For CdSnO3 (C2/m), the volume per atom is to be brought to 13.94 Å³, within 0.02 Å³, by varying the biaxial strain in the (100) plane. Calculations with MACE-MPA-0 in MACE 0.3.16 supply the values. Calculations are available only at -2.4, -1.6, -0.8 and 0 %.

The search begins at 0 %, which gives 14.08 Å³. So far the result is too high. It is known that stretching a crystal usually gives it more volume. The search therefore moves to -1.6 %, which gives 13.83 Å³. By a linear estimate from the two most recent runs, the target lies at about -0.90 %. At -0.8 %, the nearest available setting, the result is 13.95 Å³. This is within the tolerance, and the search ends.